The task is to identify which of 11 crystals that contain silver has a longitudinal speed of sound of 2.938 km/s within 0.080 km/s. Candidates are calculated one after another with PET-OMAD-S, using UPET 0.3.1. The mean atomic mass of each candidate is already known and is listed in the following table.

\begin{tabular}{lrr}
\hline
candidate & structure & mean atomic mass (u) \\
\hline
Al3Ag & R-3m & 47 \\
GaInAg2Te4 & I-4 & 114 \\
AlAg & Pmmn & 67 \\
ZnCuAgSiS4 & I-4 & 49 \\
NaLi2AgS2 & P-4m2 & 35 \\
InAg6Au & P4/mmm & 120 \\
AgBiTe2 & R-3m & 143 \\
AlCu2Ag & R3m & 65 \\
CuAg2Sn & Pmm2 & 99 \\
Ag3As & P6\_3/mmc & 100 \\
Mg4Ag4Sb3As & P-43m & 81 \\
\hline
\end{tabular}

Among crystals that contain silver, earlier results indicate that the longitudinal speed of sound is mostly lower where the mean atomic mass is higher. This trend was used in selecting candidates.

The search is started with GaInAg2Te4, which gives 3.308 km/s. As the value exceeds the target, a candidate with a higher mean atomic mass is chosen, namely InAg6Au (120 u), which yields 3.704 km/s. The result for InAg6Au departs from the target despite the rule of thumb. Since the mean atomic mass is evidently not all that matters, the search is continued with the remaining candidates. A crystal with a higher mean atomic mass is required because the result lies above the target. AgBiTe2, with a mean atomic mass of 143 u, is calculated next and gives 2.973 km/s. As this value lies within the tolerance of the target, the search among the crystals was concluded with this candidate.